r2SCAN calculations in VASP 6.6.1 are used to find the pressure at which Y4Sb2Te3 (P-43m) has a mean nearest-neighbour distance of 2.90 Å, to within 0.01 Å. Only the settings 0, 2, 4 and 8 GPa are open for runs.

The first run, at 0 GPa, gives 3.02 Å. The last result is too high, and pressure usually brings the atoms closer together. The next run therefore uses 2 GPa and gives 3.00 Å. Right direction, not far enough. Next at 8 GPa: 2.90 Å. That lies close enough to the target of 2.90 Å, and the search stops here after three runs.